# How the strain along [010] under uniaxial stress must be set to reach the wanted minimum direct gap in Si (Cmcm)

We seek the strain along [010] under uniaxial stress at which Si (Cmcm) has a minimum direct gap of 0.53 eV (tolerance 0.01 eV). The minimum direct gap is calculated with vdW-DF-C09, using SIESTA. The geometries used here come from relaxations with PBE. We may carry out runs at -3.6, -2.4, -1.2 and 0 % and at no intermediate or additional settings.

The first run, at 0 %, gives 0.57 eV. The first run, at the outermost setting, gave a value that is too high. With that, the search can only move in one direction. Next comes -2.4 %, with a result of 0.46 eV. A straight line through the two latest results meets the target near -0.9 %, so the next run is at -1.2 %: 0.53 eV. This is within the tolerance of the target, so the search ends here.